Searching among crystals of space group R-3m that contain nitrogen for a crystal with a target density

Out of 9 crystals of space group R-3m that contain nitrogen we seek one whose density is 6.9 g/cm³ to within 0.2 g/cm³, computing the density for one candidate at a time with PBEsol in VASP.

The following table lists the candidates with their mean atomic mass, which is known beforehand.

```
candidate,mean atomic mass (u)
ScAlN2,25.0
HfNbN2,74.9
HfNb3N4,64.2
LuAl2CNO,45.2
HfTa2Nb2N5,79.6
ZrPbN2,81.6
Si2Ge3SnN8,36.1
Y2PN,55.7
ZrNbN2,53.0
```

Among crystals of space group R-3m that contain nitrogen, a higher mean atomic mass has mostly gone together with a higher density in earlier results. The search uses this as a guide. The first run is for HfNb3N4 and gives 10.0 g/cm³. The value is too high. We move to a lower mean atomic mass and take LuAl2CNO (45.2 u), which gives 6.4 g/cm³. Joining the last two results by a straight line gives a mean atomic mass of roughly 47.8 u for the target. The nearest candidate left is ZrNbN2 (53.0 u), and it gives 7.9 g/cm³. The search is concluded at this step. Given the rule that guided it and the values obtained, the mean atomic mass sought lies between 45.2 u and 53.0 u. Among the candidates that have not been tried, there is none in this range. For comparison, the closest result was that of LuAl2CNO, at 6.4 g/cm³, after three runs in total.